Which of 11 crystals of space group P2_1/m has a formation energy of -0.278 eV/atom, within 0.030 eV/atom? The formation energy is calculated with r2SCAN+D3(BJ) in GPAW, one candidate at a time.

Each candidate's mean atomic mass is known from the start and appears in the following table.

| candidate | mean atomic mass (u) |
|---|---|
| ZrTe2S | 94.62 |
| BiSbTe3 | 142.71 |
| ReMoS4 | 68.40 |
| ReMoTe4 | 132.09 |
| Sn2SeS3 | 68.76 |
| ScHO2 | 19.49 |
| Sb4Se3S3 | 82.01 |
| MoSe2 | 84.63 |
| ReMoSe4 | 99.67 |
| SnTeSe | 108.43 |
| MoTe2 | 117.05 |

To choose among the candidates, we use what earlier results for crystals of space group P2_1/m show: a higher mean atomic mass mostly comes with a higher formation energy.

The first calculation, for ScHO2, gives a formation energy of -2.829 eV/atom. Because this is too low, we try ReMoTe4, which has a higher mean atomic mass (132.09 u), and obtain -0.159 eV/atom. The last two points, on a straight line, reach the target at a mean atomic mass near 127.07 u. The nearest candidate still untried is MoTe2 (117.05 u), which gives -0.306 eV/atom. The search ends with this crystal, after three runs.